Search over the pressure for a target band gap in Sr2AlSbO6 (Fm-3m)

At which pressure does Sr2AlSbO6 (Fm-3m) attain a band gap of 4.666 eV (tolerance 0.070 eV)? This is addressed with HSE06@PBE calculations performed in GPAW. Geometries were taken from a preceding PBE relaxation. Calculations are available only at the following settings: 0, 5, 10, 15 and 20 GPa.

The first setting, 0 GPa, yields 3.582 eV. An extreme setting was tried first. Its result was too low, which leaves only the settings on one side of it. Of these, 10 GPa is run next and gives 4.304 eV.

The linear estimate is 15.0 GPa. The nearest setting, 15 GPa, is calculated next and gives 4.622 eV. This agrees with the target within the tolerance. The search ends after three runs.